**Searching crystals of space group P-3m1 for a chosen Fermi velocity**

One by one, 10 crystals of space group P-3m1 can be calculated with PBEsol in VASP 6.6.1. The question is which of them has a Fermi velocity of 3.00 ×10⁵ m/s, within 0.10 ×10⁵ m/s. The structures themselves come from an earlier relaxation with PBE.

The mean atomic mass of every candidate is already known and listed below.

| candidate | mean atomic mass (u) |
|---|---|
| NbMnAs2 | 74.4 |
| TiCrS2 | 41.0 |
| TiCrO2 | 33.0 |
| TiCrTe2 | 88.8 |
| Mo2C | 68.0 |
| TaW2 | 182.9 |
| CrNiTe2 | 91.5 |
| TaWN2 | 98.2 |
| ZrMoN2 | 53.8 |
| TiCrSe2 | 64.5 |

Earlier results for crystals of space group P-3m1 show that those with a higher mean atomic mass mostly have a higher Fermi velocity. This guides the choice of the next candidate. First up is TaWN2, which gives 6.04 ×10⁵ m/s. Since the result is too high, the search turns to TiCrO2, whose mean atomic mass is lower at 33.0 u. Its result is 1.84 ×10⁵ m/s. A linear estimate from the last two results points to a mean atomic mass near 51.0 u. The closest remaining candidate is ZrMoN2, with 53.8 u, and its result is 3.50 ×10⁵ m/s. The last two results, taken along a straight line, suggest a mean atomic mass of about 47.5 u. Among the remaining candidates, TiCrS2 with 41.0 u lies closest. Its result is 2.93 ×10⁵ m/s. That is close enough to the target to end the search, after four runs, with this crystal.